Take TiO2 (Pnma). Which biaxial strain in the (010) plane gives it a volume per atom of 16.823 Å³, to within 0.040 Å³? We'll find out by running PBEsol in VASP. We can't pick any setting we like. We can run at 0, +1.5, +3 and +4.5 %, and only there.

At 0 %, the result is 16.547 Å³. That's our starting point. So far the value is too low. We know that stretching a crystal usually gives it more volume. So the next setting is +3 %. It gives 17.142 Å³. A linear estimate from the last two runs says about +1.4 %. Closest available is +1.5 %. It gives 16.844 Å³. That is within the tolerance. We stop here.